At which biaxial strain in the (100) plane does the band gap of GeSe (Pnma) come to 0.22 eV, within 0.03 eV? This is determined with rev-vdW-DF2 in VASP 6.6.1. No settings other than -3, -2, -1 and 0 % were considered in the runs.

The first calculation, at 0 %, results in 0.62 eV. Since the value at the extreme setting was already too high, the search is limited to the settings on one side. −1 % is tried next and gives 0.40 eV.

The target is estimated at about −1.8 % by a straight line through the last two points. A run at −2 %, the nearest available setting, gives 0.21 eV. With this, the tolerance is satisfied. In total, three runs were made.